Calculations with PET-MAD-S 1.6 in UPET, done one candidate at a time, were used to find which of 11 crystals that contain niobium has a formation energy of -1.245 eV/atom, within 0.050 eV/atom. Each candidate already has a calculated mean nearest-neighbour distance from earlier work. These are the values:

\begin{tabular}{lrr}
\hline
candidate & structure & mean nearest-neighbour distance (Å) \\
\hline
TaNb6N7 & P-6m2 & 2.23 \\
NbAl4Mo & P2 & 2.65 \\
NbRu11 & R32 & 2.64 \\
Nb3Al & Pm-3n & 2.67 \\
NbW2MoSi6Ge2 & Pm & 2.61 \\
Hf3Ta2NbC6 & C2/m & 2.25 \\
Zr3NbMo2N6 & Cm & 2.21 \\
NbAlN & P4/nmm & 2.36 \\
TaNbVCN2 & Amm2 & 2.07 \\
NbWMo2 & Cmm2 & 2.73 \\
Zr3Nb3Ga2 & Pmm2 & 2.71 \\
\hline
\end{tabular}

Previous results for crystals that contain niobium say that a larger mean nearest-neighbour distance mostly means a higher formation energy, at least within this group. The search relies on that.

NbRu11 first: -0.049 eV/atom.

Above target, so the next candidate has a smaller mean nearest-neighbour distance: Zr3NbMo2N6 at 2.21 Å. It gives -1.220 eV/atom.

Zr3NbMo2N6 meets the target with -1.220 eV/atom, after two runs.